## The transverse speed of sound across crystals of four elements and the search for a match

We searched 13 crystals of four elements for a transverse speed of sound of 5.162 km/s (within 0.100 km/s). The transverse speed of sound of each candidate was computed in turn with SevenNet-l3i5 in SevenNet 0.13.0.

Earlier calculations give the volume per atom for every candidate, as summarised in the following table.

| candidate | structure | volume per atom (Å³) |
|---|---|---|
| Ni3Pd3Si2Ge | P-6 | 13.109 |
| SiSnPb2O8 | P2 | 12.206 |
| Nb3Co3Si2Ge | P-6 | 13.864 |
| K2Na2I2O | I4/mmm | 32.391 |
| GaIn3As2N2 | Pm | 20.052 |
| TiTaNbC3 | I4mm | 11.017 |
| LuY5Ta2O14 | C2/m | 13.356 |
| Eu3In2O5F2 | I4/mmm | 15.916 |
| Ba3Zr2SnO9 | Cmmm | 15.152 |
| TiV4CN4 | P3m1 | 8.946 |
| Lu2YAlN4 | R3m | 12.532 |
| Sc2ZrAs2S2 | Pmmm | 21.573 |
| La2FeSiO6 | P-1 | 11.646 |

We are guided by earlier results for crystals of four elements, in which a larger volume per atom mostly came with a lower transverse speed of sound. For GaIn3As2N2, the first candidate, we obtain 1.737 km/s. This is too low, so we turn to a crystal with a smaller volume per atom: TiV4CN4, whose volume per atom is 8.946 Å³. It gives 5.106 km/s. This is close enough to 5.162 km/s to satisfy the tolerance, and we take this crystal as the result.